Selection by effective hole mass within a set of crystals that contain indium

We look for a crystal among 10 crystals that contain indium whose effective hole mass is 0.245 mₑ, to within 0.040 mₑ. Each candidate is calculated in turn, using r2SCAN in GPAW.

The candidates and their band gaps, known from earlier calculations, are shown in the table below.

```
candidate     structure  band gap (eV)
Y2ScInN4           P4mm           0.85
LiIn3As2Se2       P-4m2           0.78
Y2Sc2InN5          C2/m           1.17
InF           rock salt           1.07
Al3Ga3In2As8         C2           0.95
InBr               Cmcm           1.18
In2O3              Fdd2           1.19
ZrIn2PbO6           R32           2.25
AlGaInAs3          Imm2           0.98
AlIn3Ag4Te8          C2           0.76
```

For crystals that contain indium, earlier results link the band gap and the effective hole mass. Where the band gap is larger, the effective hole mass is mostly larger. This guides the selection.

The first candidate is Al3Ga3In2As8. Its effective hole mass comes out as 0.172 mₑ.

The value is below the target. The next candidate needs a larger band gap. AlGaInAs3 has 0.98 eV and gives 0.150 mₑ.

Against the trend, AlGaInAs3 gives a result further from the target. The search goes on, with band gap as a guide but not a rule. With the result too low, Y2Sc2InN5 is taken next, as its band gap of 1.17 eV is larger. It gives 0.593 mₑ.

The target is estimated at a band gap of about 1.02 eV by a straight line through the last two points, and InF, with 1.07 eV, is the closest remaining choice. It gives 0.257 mₑ.

The tolerance is met by this crystal. The search took four runs in total.